## Finding the right thickness of a film with (010) faces for a target mean nearest-neighbour distance of SrW2O6 (C2/m)

At what thickness of a film with (010) faces is the mean nearest-neighbour distance of SrW2O6 (C2/m) equal to 1.882 Å, within 0.003 Å? We settle this with PBEsol calculations in the unnamed plane-wave code. Keep in mind that the runs are limited to 4.4, 8.8, 13.2 and 17.6 Å.

A first run at 13.2 Å comes out at 1.934 Å. That is too high, and one run cannot tell us which way to go, so we try 8.8 Å next. It gives 1.918 Å. Closer, but short of the target, so the next run is at 4.4 Å, a bit further. Result: 1.884 Å. This is within the tolerance, and no further runs are needed.